**Looking through crystals that contain lead for a target mean nearest-neighbour distance**

Among 16 crystals that contain lead, one with a mean nearest-neighbour distance of 2.341 Å, within 0.050 Å, is wanted. The calculations are done with PBEsol in Quantum ESPRESSO, candidate by candidate. For every candidate, the mean atomic mass is already known. It is given in the following table.

```
candidate	mean atomic mass (u)
Li2PbBiN (P4mm)	88.81
SnPbTeSe (P4/mmm)	133.12
SrHf2PbO6 (Amm2)	74.78
ZnPbS2 (P-4m2)	84.17
ScNbPb2O6 (Pmm2)	64.83
Pb5Te4Se (I4/mmm)	162.54
Sr2NbPbO6 (Fm-3m)	57.13
ZrAl2PbO6 (Imm2)	44.84
HgPb3Te4 (R3m)	166.57
MgPb2S3 (Immm)	89.15
MgPbSe2 (R-3m)	97.36
Cu2SnPbTe4 (I-4)	120.43
Sc3PbB (Pm-3m)	70.58
SnPbSeO2 (P4/mmm)	87.38
MgTi2PbO6 (I4mm)	42.32
Pb2TeS (R-3m)	143.51
```

The choice of candidate is guided by earlier results for crystals that contain lead, in which a higher mean atomic mass mostly came with a larger mean nearest-neighbour distance.

For HgPb3Te4, the first candidate, the calculated mean nearest-neighbour distance is 2.968 Å. Too high. The next choice is MgPbSe2, with a lower mean atomic mass of 97.36 u, and it yields 2.836 Å. That is too high. Moving to a lower mean atomic mass, we take Sr2NbPbO6, whose mean atomic mass is 57.13 u. Its result is 2.195 Å. Drawing a straight line through the previous two points, the target should be near a mean atomic mass of 66.29 u. The nearest remaining candidate is ScNbPb2O6, at 64.83 u, which gives 2.036 Å. With ScNbPb2O6, the value moved away from the target. The rule of thumb does not hold here, which means the mean atomic mass is not all that counts. We continue. Since the result is below the target, we look for a higher mean atomic mass. Li2PbBiN, at 88.81 u, gives 2.336 Å. The search ends here, as this crystal matches what we were looking for.